The task is to locate the biaxial strain in the (001) plane for which the density of HfRh3 (Cu3Au type) equals 13.737 g/cm³, with a tolerance of 0.030 g/cm³. All runs use r2SCAN in VASP. Runs can be carried out at -3.6, -2.4, -1.2 and 0 %, and at no other settings.

The search begins at 0 %, where the result is 13.507 g/cm³. As the result is too low and stretching a crystal usually lowers its density, the search moves to -1.2 %. That run gives 13.670 g/cm³. Although the last step went the right way, it fell short, so the next run is made further on at -3.6 %. It yields 13.995 g/cm³. As the target lies between the results for -3.6 % and -1.2 %, the next setting chosen is -2.4 %, with a result of 13.833 g/cm³. The target 13.737 g/cm³ falls between the results for -2.4 % and -1.2 %, which are adjacent settings. Both miss the tolerance. Closest: -1.2 %, at 13.670 g/cm³. A straight line between the two results crosses the target near -1.7 %.